Goal: pick, from 9 crystals of space group P4/mmm that contain nitrogen, a crystal with a degree of spin polarisation near the Fermi level of 17.77 % within 1.00 %. The degree of spin polarisation near the Fermi level comes from PBEsol runs in Quantum ESPRESSO, one candidate at a time. For each candidate, the mean nearest-neighbour distance is known from earlier calculations and appears in the following table.

```
candidate  mean nearest-neighbour distance (Å)
GaCo6PdN2                                2.001
TaVN2                                    2.121
Mn6In2CN                                 2.069
TaCrN2                                   2.111
TiCrCN                                   2.051
SrCoNO2                                  2.010
TaVCN                                    2.116
Hf3VN4                                   2.151
Mn3NiN                                   2.003
```

Earlier results for crystals of space group P4/mmm that contain nitrogen show that a larger mean nearest-neighbour distance mostly goes with a lower degree of spin polarisation near the Fermi level. This guides the choice of the next candidate.

The search begins with GaCo6PdN2. Its degree of spin polarisation near the Fermi level comes out at 58.80 %.

The result exceeds the target. We move to a larger mean nearest-neighbour distance and take TaVN2 (2.121 Å), which yields 18.28 %.

The result lies within the tolerance, so this is the crystal we look for, found after two runs.